### Finding the biaxial strain in the (001) plane that gives ZnCd5BiAsP2 (Amm2) a chosen density

For ZnCd5BiAsP2 (Amm2), the question is which biaxial strain in the (001) plane gives a density of 6.717 g/cm³ within 0.020 g/cm³. It is answered with PBEsol calculations, run in VASP. The choice is limited to -1.5, 0, +1.5 and +3 %, since these are the only settings at which runs can be made.

A first run is made at +3 %. It gives 6.272 g/cm³.

It is known that stretching a crystal usually lowers its density. As the value obtained so far is too low, the search moves to +1.5 %, and the result there is 6.419 g/cm³.

A straight line through the last two runs reaches the target at about −1.5 %. The nearest available setting is −1.5 %, which gives 6.721 g/cm³.

The target, 6.717 g/cm³, is reached within the tolerance, so the search ends.

Below, the same runs are summarized in a single table, ordered as they were carried out.

```
strain (%)  density (g/cm³)
3                     6.272
1.5                   6.419
−1.5                  6.721
```